The work function of AlPt (P2_13) as the thickness of a film with (001) faces is varied

The aim was a work function of 4.83 eV for AlPt (P2_13), within 0.01 eV, by varying the thickness of a film with (001) faces. Calculations used PBEsol in PySCF. Before these calculations, the structures were relaxed with r2SCAN. Only 4.9, 7.3, 9.7 and 12.2 Å are available as settings for the runs.

A first calculation at 7.3 Å yields 4.66 eV. The value falls short of the target. A second run at 4.9 Å gives 4.83 eV. At 4.9 Å, the value of 4.83 eV meets the target of 4.83 eV.